A search among crystals that contain calcium for a wanted Young's modulus

The question is this. Which of 12 crystals that contain calcium has a Young's modulus of 168.28 GPa, within 7.00 GPa? The Young's modulus is calculated for one candidate at a time, with r2SCAN in the unnamed plane-wave code.

The formation energy of each candidate is known from earlier calculations. The values are listed below.

```json
[
  {"candidate": "Sr2Ca2Bi2O (Imm2)", "formation energy (eV/atom)": -1.706},
  {"candidate": "CaRuO3 (cubic perovskite)", "formation energy (eV/atom)": -1.929},
  {"candidate": "Ca6SiGeN2 (Fm-3m)", "formation energy (eV/atom)": -0.809},
  {"candidate": "Ca2AlAgTe4 (I-42m)", "formation energy (eV/atom)": -0.998},
  {"candidate": "CaMgGe (half-Heusler)", "formation energy (eV/atom)": -0.584},
  {"candidate": "Ca6AuSiN2 (Fm-3m)", "formation energy (eV/atom)": -0.820},
  {"candidate": "Ca2ZrTiO6 (P4/mmm)", "formation energy (eV/atom)": -3.370},
  {"candidate": "BaCa3Sb2O (I4mm)", "formation energy (eV/atom)": -1.870},
  {"candidate": "SrCaO2 (P4/mmm)", "formation energy (eV/atom)": -3.045},
  {"candidate": "Ca2LiReO6 (Fm-3m)", "formation energy (eV/atom)": -2.474},
  {"candidate": "Ca3GeAs (Pm-3m)", "formation energy (eV/atom)": -0.627},
  {"candidate": "SrCaTe2 (P4/mmm)", "formation energy (eV/atom)": -1.964}
]
```

The choice is guided by a trend. For crystals that contain calcium, those with a higher formation energy mostly show a lower Young's modulus.

We begin with Ca6AuSiN2. The result is 96.76 GPa. The value is too low. A lower formation energy is called for, so Sr2Ca2Bi2O comes next (-1.706 eV/atom). The result is 65.74 GPa. Against expectation, Sr2Ca2Bi2O moved away from the target. The formation energy is a useful guide, but not a complete one. We proceed. Since the result is too low, the next candidate has a lower formation energy. It is Ca2ZrTiO6, whose formation energy is -3.370 eV/atom. The calculation gives 254.36 GPa. Drawing a straight line through the last two points, we expect the target at a formation energy of roughly -2.611 eV/atom. We take Ca2LiReO6 (-2.474 eV/atom), the nearest remaining. The result is 158.82 GPa. This is too low. The next candidate should have a lower formation energy. We take SrCaO2, with a formation energy of -3.045 eV/atom. It gives 167.90 GPa. This crystal meets the requirement, and the search ends.